Which of 8 lead-doped crystals has a substitution energy of 4.206 eV within 0.200 eV? Candidates are calculated one after the other with PBE+D3(BJ) in Quantum ESPRESSO 7.5.

Values of distance to the site's neighbours for each candidate, from earlier calculations, are listed below.

| candidate | crystal structure | defect | mean distance to neighbours (Å) |
|---|---|---|---|
| InTe | P6_3/mmc | Pb-doped, −1.2% biaxial strain in the (0001) plane, cell of 32 atoms | 2.988 |
| SbI4 | Imma | Pb-doped, cell of 30 atoms | 3.210 |
| AlBPN | P-6m2 | Pb-doped, cell of 36 atoms | 2.067 |
| Al2GaB3P3N3 | P-62m | Pb-doped, cell of 36 atoms | 2.100 |
| GaInSe2 | P-6m2 | Pb-doped, cell of 32 atoms | 2.834 |
| BiSbTe2Se | R3m | Pb-doped, cell of 35 atoms | 3.100 |
| AuBr | P4_2/ncm | Pb-doped, −1.6% biaxial strain in the (001) plane, cell of 32 atoms | 2.960 |
| Sb4SeS5 | Cm | Pb-doped, cell of 30 atoms | 2.927 |

For lead-doped crystals, earlier results indicate that a larger distance to the site's neighbours mostly goes with a lower substitution energy. The next candidate is chosen on this basis.

The first candidate is Pb-doped Sb4SeS5. Its substitution energy comes out as -0.166 eV. Below target. Next is Pb-doped Al2GaB3P3N3, with a smaller distance to the site's neighbours (2.100 Å). Result: 4.169 eV. The result matches the target, which identifies this crystal as the one sought and ends the search.